To identify, among 10 crystals of four elements, a crystal with a band gap of 6.0 eV to within 0.2 eV, HSE06 calculations in VASP 6.6.1 are carried out for one candidate after another. The geometries used here are those obtained from an earlier relaxation with PBEsol. The candidates, together with their mean atomic mass, already known, are set out below.

```
candidate    structure  mean atomic mass (u)
Ga2In4As3P3         Cm                    76
Ga4Bi2SbP        I-42m                   106
Sr2NbGaO6        Fm-3m                    43
Al4GaInAs6        P3m1                    62
BaSrHf2O6         Imm2                    68
YScH6O6            P-6                    17
Gd4BiSbS4       P4/mmm                   109
La8SeS7O4           P1                    74
NaIn3Sb2Te2      P-4m2                   108
Sc2TaNbO8         Immm                    41
```

Earlier results for crystals of four elements show that those with a higher mean atomic mass mostly have a smaller band gap, and this guides the choice of candidate.

First in line is Ga4Bi2SbP, with a calculated band gap of 0.0 eV. This is too low, so a crystal with a lower mean atomic mass is taken next: YScH6O6, whose mean atomic mass is 17 u. It gives 6.0 eV. The target of 6.0 eV is matched to within the tolerance, and the search among the crystals stops here.